Among 10 crystals that contain indium, the aim is to find one with an effective hole mass of 0.62 mₑ, within 0.02 mₑ, calculating one candidate at a time with PBEsol in the unnamed code. The table below lists the minimum direct gap of each candidate, taken from earlier calculations.

\begin{tabular}{lr}
\hline
candidate & minimum direct gap (eV) \\
\hline
Y3ScAl4In4N12 (P3m1) & 1.7 \\
AlGaInAs3 (Imm2) & 0.5 \\
AlGa2InS6 (R3) & 1.1 \\
AlInO3 (R3c) & 2.4 \\
CaInAsO (P6\_3mc) & 0.8 \\
Al2GaInSbP3 (P1) & 0.7 \\
Al5In3Sb8 (Cm) & 0.7 \\
Ba3In2Se3O3 (Imm2) & 0.5 \\
GaInHgTe4 (I-4) & 0.6 \\
Sc6InN7 (C2/m) & 0.9 \\
\hline
\end{tabular}

As earlier results for crystals that contain indium show, those with a larger minimum direct gap tend to have a larger effective hole mass, which serves as a guide in choosing candidates. First, Al5In3Sb8 is calculated, giving an effective hole mass of 0.11 mₑ. Since the value is too low, a crystal with a larger minimum direct gap is chosen next. This is AlGa2InS6, with 1.1 eV, and it gives 0.61 mₑ. With this result inside the tolerance, the search among crystals ends after two runs.